For YSc4GaN6 (Cm), the volume per atom depends on the biaxial strain in the (100) plane. Runs with PET-OMat-S in UPET are used to find where it equals 11.97 Å³, within 0.02 Å³. Calculations can be run only at the settings -0.5, 0, +0.5 and +1 %.

Starting at 0 %, we obtain 11.92 Å³. The current value is too low. Since stretching a crystal usually gives it more volume, the setting should move accordingly. The next run uses +1 %. Its value is 12.10 Å³. A linear estimate from the last two runs puts the target near +0.28 %. We run at +0.5 %, the closest available setting, and obtain 12.01 Å³. No available setting meets the target of 11.97 Å³. The two neighbouring settings 0 % and +0.5 % give results on either side of it. Both miss the tolerance. The nearest result is that of +0.5 %, which gives 12.01 Å³. Linear interpolation places the target at about +0.28 %.